Here we have 10 crystals that contain indium, and we want the one whose minimum direct gap is 1.112 eV, give or take 0.100 eV. The minimum direct gap of each candidate gets calculated with vdW-DF in SIESTA, one after the other. These calculations start from structures relaxed earlier with another method, namely r2SCAN.

The table gives the mean atomic mass for all the candidates, known beforehand.

| candidate | structure | mean atomic mass (u) |
|---|---|---|
| GaInCu2O4 | C2/m | 47 |
| ScInO3 | R3c | 42 |
| Li2GaInO4 | C2/m | 33 |
| GaIn3P4 | Cm | 67 |
| Sc3AlInN5 | Imm2 | 35 |
| AlInO3 | R32 | 38 |
| ScInO3 | R32 | 42 |
| GaInO3 | R32 | 47 |
| GaInAg2O4 | C2/m | 58 |
| NbInO4 | P2/c | 45 |

Here is what guides the choice: among crystals that contain indium, a higher mean atomic mass mostly goes with a smaller minimum direct gap, going by earlier results. We start with Li2GaInO4, whose minimum direct gap comes out as 3.288 eV. The value is too high. A crystal with a higher mean atomic mass is taken next, GaInAg2O4 (58 u), and gives 1.025 eV. Here we have it: this crystal is the one we wanted.